For Sn4Te2SeS5 (single layer), the mean nearest-neighbour distance is to be brought to 2.6771 Å, within 0.0007 Å, by varying the biaxial strain in its plane. Calculations with PBE in GPAW supply the values. The accessible settings are limited to -0.5, 0, +0.5 and +1 %.

Starting at -0.5 %, the calculation returns 2.6639 Å.
So far the result is too low. It is known that stretching a crystal usually moves its atoms apart. The search therefore moves to 0 %, which gives 2.6683 Å.
A straight line through the last two runs reaches the target at about +1.00 %. The nearest available setting is +1 %, which gives 2.6772 Å.
The search ends here, after three runs. The result is within the tolerance.